# Log: screening crystals that contain tellurium by band gap

I want to find which of 10 crystals that contain tellurium has a band gap of 0.73 eV, within 0.03 eV. I calculate the band gap for one candidate at a time with optB88-vdW in VASP. The crystal structures had been relaxed with r2SCAN+D3(BJ) before these calculations.

I list the known mean atomic mass of every candidate here:

| candidate | mean atomic mass (u) |
|---|---|
| Ga3InTe4 (P3m1) | 104 |
| Mo4Te3Se5 (Pm) | 97 |
| NbTe2 (CdI2 type) | 116 |
| PtTeSe (P3m1) | 134 |
| PtTeSe (P-3m1) | 134 |
| ZrTe2 (R-3m) | 115 |
| TeH3C4 (P2_1/c) | 22 |
| TeH2C6S2I2 (P-1) | 40 |
| W4Te3Se5 (Pm) | 126 |
| NbTe2 (Pa-3) | 116 |

Previous results for crystals that contain tellurium link a higher mean atomic mass with a smaller band gap in most cases, and I choose the next candidate with that in mind.

1. I started with ZrTe2 and got 0.00 eV.
2. That falls short, so I went to a lower mean atomic mass with Mo4Te3Se5 (97 u): 0.73 eV.

Close enough to 0.73 eV. This is the one.